Matching a set maximum instantaneous d-shell moment within a group of crystals that contain boron

There are 13 crystals that contain boron to choose from. We look for one with a maximum instantaneous d-shell moment of 2.25 μB, within 0.03 μB. The maximum instantaneous d-shell moment is calculated with PBEsol+DMFT in w2dynamics, one candidate at a time. The structures used here come from an earlier relaxation with r2SCAN. The calculations assume a paramagnet at 600 K. The maximum lasting d-shell moment of each candidate was calculated earlier. The next table gives these values.

```
candidate	max. lasting moment of a d shell (μB)
Ta3NbB4 (Pm-3m)	0.07
NiB (Cmcm)	0.03
MnB (I4_1/amd)	1.32
NbB (Cmcm)	0.00
CrB (Cmcm)	0.22
CuBC4N4 (P-43m)	0.00
VWB4 (Pmma)	0.22
NbB2 (R-3m)	0.08
CrB3 (R-3m)	0.09
TaVB2 (Amm2)	0.04
TaV3B4 (Cm)	0.07
TaVB4 (Pmma)	0.27
TiB2 (P6/mmm)	0.06
```

Earlier data on crystals that contain boron help here. In these, the maximum instantaneous d-shell moment is mostly larger where the maximum lasting d-shell moment is larger. This tells us which candidate to try. We begin with TaVB4, which gives 1.81 μB. The last result is too low. We therefore try MnB, whose maximum lasting d-shell moment of 1.32 μB is larger. This gives 2.27 μB. The tolerance is met. We have found the crystal we were looking for.